The question here is at which pressure the lattice parameter a of Ti4CdP4S (I4/mmm) reaches 8.45 Å, within 0.02 Å. We answer it with PBEsol calculations in SIESTA. Keep in mind that runs are possible only at 0, 4, 8 and 16 GPa, and at no other setting.

At 16 GPa, our first calculation comes out at 8.18 Å. Here the physics tells us where to go: pressure usually shortens the lattice parameters. Our value is too low, so we step to 8 GPa and get 8.35 Å. A straight line through the last two runs reaches the target at about 3.3 GPa. The nearest setting we can use is 4 GPa, and it gives 8.46 Å. This result is close enough to the target of 8.45 Å, which ends the search.